**Finding a given volume per atom among crystals of space group I-4m2**

Candidates: 10 crystals of space group I-4m2. Target volume per atom 27.929 Å³ ± 0.800 Å³. One calculation per candidate, rSCAN, VASP 6.6.1.

Candidates with their known mean atomic mass:

```
candidate  mean atomic mass (u)
AlGa2Sb3                   88.6
TiWO4                      49.3
BeCd2Te2S                  86.8
GeSb2Te4                  118.1
GeBiSbSe4                 102.8
GeBiSbS4                   75.9
Si4GeSn                    50.6
Sc2AlInN4                  36.0
ZnCd4Se5                   91.0
GeBiSbTe4                 130.5
```

For crystals of space group I-4m2, earlier results give a trend: where the mean atomic mass is higher, the volume per atom is mostly larger. The choice of candidates follows this.

GeBiSbS4 first. Result 23.705 Å³. Below target, so higher mean atomic mass next: ZnCd4Se5, mean atomic mass 91.0 u, gives 27.539 Å³. This is the crystal sought. Search closed.